We look for the pressure that brings the minimum direct gap of C (diamond) to 7.026 eV, with a tolerance of 0.008 eV, using SCC-DFTB calculations in DFTB+ 25.1. The set of available settings is limited to 0, 3, 6, 9 and 12 GPa.

At 0 GPa, the first calculation gives 6.935 eV. At the extreme setting the value is too low. With no setting further out to try, the search has to continue on the opposite side, and 6 GPa is the next candidate. Its result is 7.012 eV. The direction was right but the step too short, so we continue to 9 GPa, which gives 7.050 eV. Neither 6 GPa nor 9 GPa gives a result within the tolerance, even though the target of 7.026 eV lies between them and they are adjacent settings. The closest result is that of 6 GPa, namely 7.012 eV, and a linear estimate places the target at about 7.1 GPa.

The runs discussed so far are summarised below, in the order in which they were performed.

\begin{tabular}{lr}
\hline
pressure (GPa) & minimum direct gap (eV) \\
\hline
0 & 6.935 \\
6 & 7.012 \\
9 & 7.050 \\
\hline
\end{tabular}